Target: a band gap of 5.01 eV within 0.10 eV, among 10 crystals of space group Fm-3m. Each candidate is calculated in turn with PBE0@PBE in GPAW 26.7.0. The structures used here are those relaxed with r2SCAN. The candidates, with their known mean atomic mass:

```
candidate,mean atomic mass (u)
KInAg2F6,48
Cs2PtF6,64
Sr2HfSnO6,57
K2SnCl6,46
Cs2TeI6,128
K2SnBr6,75
KLi2InF6,28
Cs2TeCl6,67
Rb2SnBr6,85
Sr2HfPbO6,66
```

In earlier results for crystals of space group Fm-3m, the band gap is mostly smaller where the mean atomic mass is higher. Candidates are chosen accordingly. First candidate: Sr2HfSnO6, giving 6.54 eV. Since the value is too high, the search moves to a higher mean atomic mass: Rb2SnBr6 (85 u), giving 3.05 eV. A straight line through the last two results puts the target at a mean atomic mass of about 69 u. Of those left, Cs2TeCl6 comes nearest (67 u) and gives 4.14 eV. To bring the value up, Cs2PtF6 with a lower mean atomic mass (64 u) is calculated next: 5.65 eV. This is too high, so a crystal with a higher mean atomic mass comes next: Sr2HfPbO6, with 66 u. It gives 5.01 eV. The value falls inside the tolerance, so the search stops with this crystal.